# Control of lattice parameter c in Zn3AlInO6 (R3m) by pressure

For Zn3AlInO6 (R3m), the pressure is varied until the calculated lattice parameter c equals 41.109 Å within 0.040 Å. All runs use PET-MAD-S 1.6 in UPET 0.3.1. Calculations are available only at the following settings: 0, 3, 6 and 9 GPa.

A first calculation at 3 GPa yields 41.362 Å. The value so far is too high. Since pressure usually shortens the lattice parameters, the next run uses 6 GPa, which gives 41.087 Å. This satisfies the tolerance, and the search is concluded. Interpolated between the runs, the setting for exactly 41.109 Å is about 5.76 GPa.